Among 9 crystals that contain antimony, one with a Debye temperature of 218.77 K, within 9.00 K, is sought. Calculations use MACE-MPA-0 in MACE 0.3.16, one candidate per run.

Candidates and their mean atomic mass, known beforehand:

| candidate | structure | mean atomic mass (u) |
|---|---|---|
| GaSb | wurtzite | 96 |
| In2Au2SnSb | Amm2 | 144 |
| LaSb | rock salt | 130 |
| Ba2SbPO6 | Fm-3m | 52 |
| Al2GaBSb4 | Pmm2 | 78 |
| GaIn2BiSb2 | Imm2 | 125 |
| PbSb2O6 | R-3m | 61 |
| Ga2SbAs | P-4m2 | 84 |
| TaNbSb2O10 | P1 | 48 |

For crystals that contain antimony, earlier results link a higher mean atomic mass to a lower Debye temperature in most cases. This trend guides which candidate comes next.

The first candidate is Ga2SbAs, with a Debye temperature of 254.14 K. The result is above target. Next is GaSb, with a higher mean atomic mass of 96 u, giving 238.19 K. The value is too high. LaSb, whose mean atomic mass is higher at 130 u, gives 227.99 K. To bring the value down, In2Au2SnSb (mean atomic mass 144 u, so higher) is tried: 114.52 K. Search closed without a match after four runs. The results so far and the search rule indicate that the wanted crystal should have a mean atomic mass between 130 u and 144 u. None of the untried candidates falls in that interval. Closest result: LaSb, at 227.99 K.